### Uniaxial stress of Mg2SiSnN4 (I-4) as a function of strain along [001] under uniaxial stress

This section determines the strain along [001] under uniaxial stress at which the uniaxial stress of Mg2SiSnN4 (I-4) reaches −1.00 GPa, within 0.10 GPa, using PBE calculations in Quantum ESPRESSO. Runs can be carried out at -1.6, -0.8, +0.8 and +1.6 %, and at no other setting.

Starting at −1.6 %, the calculation returns −1.32 GPa. The value obtained so far is too low. Since more stretching needs more tensile stress, the next run uses +0.8 %, which gives 0.71 GPa.

The runs at −1.6 % and +0.8 % enclose the target. An intermediate setting, −0.8 %, gives −0.76 GPa. Between the neighbouring settings −1.6 % and −0.8 % the result passes the target of −1.00 GPa, yet neither value is within the tolerance. The best available approximation is −0.8 %, which gives −0.76 GPa. Linear interpolation places the target at roughly −1.14 %.